Calculations with PBEsol, performed in VASP, are used to find the thickness of a film with (100) faces at which Si2CN4 (Aea2) has a band gap of 3.589 eV, allowing a deviation of 0.007 eV. Calculations are available only at the settings 5.5, 8.3, 11 and 13.8 Å.

The search begins at 5.5 Å, where the result is 3.569 eV. The result of the first run, made at an end of the range, is too low. Only settings on one side are left, and 11 Å comes next, giving 3.696 eV. With the target between the values found at 5.5 Å and 11 Å, the next setting is 8.3 Å, between these two. The result is 3.588 eV. Since this value is within the tolerance of the target value, no further runs are needed.